**Selection among crystals that contain silver by band gap**

This memo records a search among 12 crystals that contain silver for a band gap of 1.97 eV within 0.07 eV, calculating one candidate at a time with HSE06@PBE in GPAW. Before these calculations, all structures had been relaxed with PBEsol.

Each candidate's mean atomic mass is available in advance, as listed:

```
candidate                  mean atomic mass (u)
Li3Ag3BrCl5 (P3m1)                           50
AgBr (rock salt)                             94
AgAu3O2 (R-3m)                              122
NaLi2AgH8N4 (C2)                             13
AlAg2F5 (P4/mmm)                             42
K2AgAs (Cmcm)                                65
Ag4Br3Cl (Pm-3m)                             88
AgHF2 (R-3m)                                 37
Mg3Ag2Te4 (P-43m)                            89
BaAgF3 (cubic perovskite)                    60
KAgBr2 (P4/mmm)                              77
NaAgCl2 (P4/mmm)                             50
```

For crystals that contain silver, earlier results show that those with a higher mean atomic mass mostly have a smaller band gap. The next candidate is chosen on this basis.

1. The search starts with NaLi2AgH8N4, which gives 3.50 eV.
2. The last value is too high. Moving to a higher mean atomic mass, the next candidate is KAgBr2, with 77 u. It gives 2.34 eV.
3. From a straight line through the two latest results, the target corresponds to a mean atomic mass of about 97 u. The next candidate is AgBr, at 94 u, with a result of 1.94 eV.

This is the crystal sought, and the search ends.